**Search over strain along [100] under uniaxial stress for the band gap of Sr2HfTiO6 (Amm2)**

At which strain along [100] under uniaxial stress does Sr2HfTiO6 (Amm2) reach a band gap of 2.61 eV, within 0.02 eV? Runs with LDA+U in SIESTA 5.4.2 answer this. The crystal structures used here had been relaxed with r2SCAN. Runs are possible only at -2.4, -1.2, 0, +1.2 and +2.4 %.

The first calculation, at -2.4 %, returns 2.97 eV. Too high on the first run, which already used an extreme setting. The search can only continue on the opposite side. -1.2 % gives 2.89 eV. Drawing a line through the last two results gives about +3.0 %. At +2.4 % the result is 2.62 eV. That meets the target of 2.61 eV within tolerance. Search closed after three runs.